Matching a required substitution energy within carbon-doped crystals that contain nitrogen

I am looking for a crystal among 14 carbon-doped crystals that contain nitrogen whose substitution energy is 1.93 eV, give or take 0.10 eV. Each candidate is calculated separately with PBEsol in VASP.

The table below lists the change in volume per atom of each candidate from earlier calculations.

| candidate | crystal structure | defect | change in volume (%) |
|---|---|---|---|
| Hf8N5 | P-4m2 | C-doped, cell of 26 atoms | 0.70 |
| Al6P5N | P31m | C-doped, cell of 36 atoms | -3.10 |
| BN | wurtzite | C-doped, −0.75% biaxial strain in the (0001) plane, cell of 36 atoms | 0.46 |
| TiMoN2 | P-3m1 | C-doped, cell of 36 atoms | 0.45 |
| In2PN | R3m | C-doped, cell of 28 atoms | -0.18 |
| HfMoN2 | P-6m2 | C-doped, cell of 36 atoms | 0.23 |
| GaAlN2 | P-4m2 | C-doped, cell of 32 atoms | 0.94 |
| YSc7N8 | P2/m | C-doped, cell of 32 atoms | 0.78 |
| Ga2PN | P3m1 | C-doped, cell of 36 atoms | -3.37 |
| Cu2NF | P-4m2 | C-doped, cell of 32 atoms | -0.34 |
| ZrHfN2 | P4/mmm | C-doped, cell of 32 atoms | 0.50 |
| ZrHf4N5 | R-3m | C-doped, cell of 30 atoms | 0.57 |
| AlN | P6_3/mmc | C-doped, cell of 48 atoms | 0.78 |
| Ti2InN3 | P-3m1 | C-doped, cell of 24 atoms | 0.59 |

For carbon-doped crystals that contain nitrogen, earlier results link a larger change in volume per atom to a higher substitution energy in most cases. That guided which candidate I took.

1. For C-doped ZrHfN2, the first candidate, I get 1.64 eV.
2. That is too low, so the next candidate should have a larger change in volume per atom. I chose C-doped YSc7N8, whose change in volume per atom is 0.78 %. It gives 4.12 eV.
3. A linear estimate from the last two results points to a change in volume per atom near 0.53 %. The closest remaining crystal is C-doped ZrHf4N5, at 0.57 %, which gives 1.46 eV.
4. Below the target, so next comes C-doped Hf8N5, whose change in volume per atom is larger at 0.70 %. It gives 1.88 eV.

The result meets the target value 1.93 eV, so this is the crystal I was looking for.